# Search over strain along [001] under uniaxial stress for a prescribed density in Ni3C (Pnma)

Target: a density of 8.475 g/cm³ (tolerance 0.005 g/cm³) for Ni3C (Pnma), adjusted through the strain along [001] under uniaxial stress. Method: r2SCAN, VASP. Within this data set, the setting takes the values 0, +1.2, +2.4 and +3.6 % only.

The search starts at +2.4 %, with a result of 8.512 g/cm³. The result is too high. The side of the next step is fixed by the fact that stretching a crystal usually lowers its density, and the run at +3.6 % gave 8.478 g/cm³. This is within the tolerance, and the search ends after two runs.